We search 14 crystals that contain carbon for one whose Young's modulus equals 414.02 GPa within 10.00 GPa. Each candidate in turn gets a calculation with SevenNet-l3i5 in SevenNet 0.13.0.

Earlier calculations give the volume per atom of each candidate, as the following table lists.

```json
[
  {"candidate": "Si2SnPbC2 (P3m1)", "volume per atom (Å³)": 17.9},
  {"candidate": "TiTa2Mo2C5 (I4/mmm)", "volume per atom (Å³)": 10.7},
  {"candidate": "NbSi2C3 (Imm2)", "volume per atom (Å³)": 11.6},
  {"candidate": "NbW4MoC6 (Cm)", "volume per atom (Å³)": 10.7},
  {"candidate": "Nb2WCN2 (Pm)", "volume per atom (Å³)": 11.6},
  {"candidate": "Si4GeC5 (I-4)", "volume per atom (Å³)": 10.9},
  {"candidate": "Si11C (P3m1)", "volume per atom (Å³)": 18.8},
  {"candidate": "TiAl2W3C2 (P3m1)", "volume per atom (Å³)": 13.5},
  {"candidate": "Nb2BC (R-3m)", "volume per atom (Å³)": 11.9},
  {"candidate": "Ti3C2N (I4/mmm)", "volume per atom (Å³)": 10.1},
  {"candidate": "VMo2C3 (P-6m2)", "volume per atom (Å³)": 10.1},
  {"candidate": "ZrHfCO (P3m1)", "volume per atom (Å³)": 12.8},
  {"candidate": "InFe3C (Pm-3m)", "volume per atom (Å³)": 11.5},
  {"candidate": "Al5Ga7C3 (P1)", "volume per atom (Å³)": 19.5}
]
```

To choose among the candidates, the search uses what earlier results show for crystals that contain carbon, namely that a larger volume per atom mostly comes with a lower Young's modulus.

The first candidate, Nb2BC, gives 400.36 GPa. The value falls short, so the search moves to a smaller volume per atom. NbSi2C3, at 11.6 Å³, returns 180.87 GPa. The value for NbSi2C3 moves the wrong way. Clearly the volume per atom is not all that counts. Since the value is too low, we choose Ti3C2N, with a smaller volume per atom of 10.1 Å³. The calculation gives 408.93 GPa. This crystal is therefore the one the search looks for.